For ZnCuSe2 (R3m), which biaxial strain in the (0001) plane brings the volume per atom to 21.71 Å³? We accept a result within 0.05 Å³. Calculations are done with PET-OMat-S, using UPET. The available settings are -2, -1, 0, +1 and +2 %. No other values can be run.

The first run is at 0 %. It gives 22.12 Å³. So far the value is too high. Physics helps here: stretching a crystal usually gives it more volume. The next run therefore uses −1 % and gives 21.90 Å³. The linear estimate from the last two runs is about −1.9 %. We take −2 %, the closest available setting. The result is 21.69 Å³. That is close enough to 21.71 Å³. We stop here.